**Adjusting thickness of a film with (10-10) faces to reach a chosen minimum direct gap in CdSe (wurtzite)**

For CdSe (wurtzite), I searched for the thickness of a film with (10-10) faces that brings the minimum direct gap to 1.8 eV ± 0.1 eV. All runs used vdW-DF2 in SIESTA 5.4.2. I took the structures from an earlier relaxation at the r2SCAN level. Only the settings 3.7, 7.5, 11.2 and 14.9 Å are open to me for calculations.

The first run, at 11.2 Å, gave 1.2 eV. The value is below the target. To find the direction, I tried 7.5 Å, which gave 1.4 eV. The last step went the right way but not far enough, so I ran 3.7 Å next. It gave 1.8 eV. The result lies within the tolerance of the target, so no further runs are needed.